The question considered here is which biaxial strain in the (0001) plane gives Ba2CuO2F (R-3m) a minimum direct gap of 2.32 eV, to within 0.01 eV. It is answered with AM05 calculations carried out in VASP. Prior to these calculations, all structures were relaxed with r2SCAN. The set of settings at which calculations were possible is limited to -1, 0, +1 and +2 %.

A first run is made at +2 %, giving 2.21 eV.

A value that is too low at an extreme setting leaves only one direction open. Accordingly, 0 % was examined next, and it gave 2.32 eV.

This value meets the target of 2.32 eV within the tolerance, so no further runs are required.